Finding a match in band gap among crystals that contain magnesium

Among 9 crystals that contain magnesium, I looked for one with a band gap of 1.467 eV, give or take 0.100 eV. Each candidate was calculated separately with LDA in GPAW. The atomic positions and cells were relaxed with PBEsol first, and the calculations here were run on those structures. Here are the candidates with their known mean atomic mass:

| candidate | structure | mean atomic mass (u) |
|---|---|---|
| Mg3Zn2GeO6 | P1 | 31.02 |
| Mg2HfGeO6 | Cm | 39.57 |
| MgF2 | rutile | 20.77 |
| MgZnO2 | Pc | 30.42 |
| Mg4Si2GeSnO12 | P1 | 26.84 |
| MgScSe2I | I-4m2 | 70.82 |
| MgZnTeSe | Pmm2 | 74.06 |
| MgBe2H6 | C222 | 5.38 |
| Ba2MgI2Cl4 | I4/mmm | 77.17 |

Earlier results for crystals that contain magnesium show that a higher mean atomic mass mostly goes with a smaller band gap, so that's a useful guide for picking the next candidate.

MgZnO2 comes first, at 1.918 eV. That's above the target. Next is Mg3Zn2GeO6, whose mean atomic mass is higher at 31.02 u, and it gives 1.428 eV. This crystal fits 1.467 eV, which means the search is over after two runs.